The question is at which pressure the lattice parameter c of Mg2ZnCdO4 (R-3m) reaches 29.6236 Å, within 0.0400 Å. Calculations with PBEsol in VASP answer it. Calculations are available only at 0, 5, 10 and 15 GPa.

Starting at 10 GPa, the result is 29.8648 Å. The result is too high, and because pressure usually shortens the lattice parameters, the search moves to 15 GPa, where the value is 29.6489 Å. The search thus ends after two runs, the target of 29.6236 Å being met within the tolerance.